Runs with PBE in FLEUR are used to locate the biaxial strain in the (001) plane at which the density of states near the Fermi level of MnCoNiPt (Pmmm) equals 1.162 states/eV per atom, within 0.008 states/eV per atom. Runs can be set up at 0, +1.5, +3 and +4.5 %. Intermediate settings are not possible.

Initial setting 0 %. Result: 1.254 states/eV per atom. The starting setting was the end of the available range, and its value was too high. The search can move in one direction only. Next: +3 %, giving 1.111 states/eV per atom. The last two runs, joined by a straight line, put the target near +1.9 %. At +1.5 %, the nearest setting, the result is 1.165 states/eV per atom. The target was 1.162 states/eV per atom, and this result is within tolerance. Done.